Among 10 crystals of space group P4/mmm, find one with a mean nearest-neighbour distance of 2.945 Å (tolerance 0.030 Å). Calculations: r2SCAN in VASP, one candidate per run. Each candidate's mean atomic mass is known in advance:

| candidate | mean atomic mass (u) |
|---|---|
| SrYFe2O5 | 41 |
| InAg | 111 |
| Sr2HfPbO6 | 66 |
| Ta2Al5Ru | 75 |
| Sr2NbAlO6 | 39 |
| Lu2Ga8Co | 88 |
| Sr3ZrHf2O9 | 57 |
| CuRu | 82 |
| PtRhMo6 | 109 |
| Ba2SrHf3O9 | 69 |

Among crystals of space group P4/mmm, those with a higher mean atomic mass have mostly had a larger mean nearest-neighbour distance in earlier results. That guides which candidate to try.

1. The first candidate is Sr3ZrHf2O9, with a mean nearest-neighbour distance of 2.226 Å.
2. Fell short. Next, PtRhMo6, whose mean atomic mass is higher at 109 u, gives 2.778 Å.
3. As the value fell short of the target, InAg, whose mean atomic mass is higher at 111 u, was calculated next and gave 3.061 Å.

The search stops here with no candidate found. Both the data so far and the guiding rule point to a mean atomic mass between 109 u and 111 u. No untried crystal has one in that range. The closest after three runs was the value for InAg, 3.061 Å.